Adjusting the pressure to reach a target change in volume per atom in LuNbO4 (P-4m2)

I looked for the pressure at which LuNbO4 (P-4m2) has a change in volume per atom of -7.2 %, allowing 0.3 % either way, using PBE in VASP. Please keep in mind that the runs are restricted to 5, 10, 15 and 20 GPa.

At 10 GPa, the first calculation gave -5.2 %. This value is too high. As one run does not show which way to go, I tried 20 GPa next, which gave -9.1 %. The last two runs, joined by a straight line, suggest about 15.1 GPa. At 15 GPa, the nearest setting available, the result was -7.3 %. As this is within the tolerance, no further runs were needed. The search took three runs in total.